The question for HfNbSe4 (P2/m) is this: at which pressure does its mean nearest-neighbour distance come to 2.595 Å, within 0.001 Å? Calculations with r2SCAN+D3(BJ) in VASP will tell us. Here the choice is limited: a run can be performed at 0, 1, 2, 3 and 4 GPa, and at no other setting.

Our first run is made at 0 GPa and returns 2.617 Å. So far the result is too high. Physics tells us that pressure usually brings the atoms closer together, and following that hint we move to 1 GPa, where the value comes out at 2.611 Å. A linear estimate from the last two runs places the target near 3.7 GPa. The nearest setting we can use is 4 GPa, and there the calculation gives 2.595 Å. Since this is within the tolerance of the target, the search ends at this point.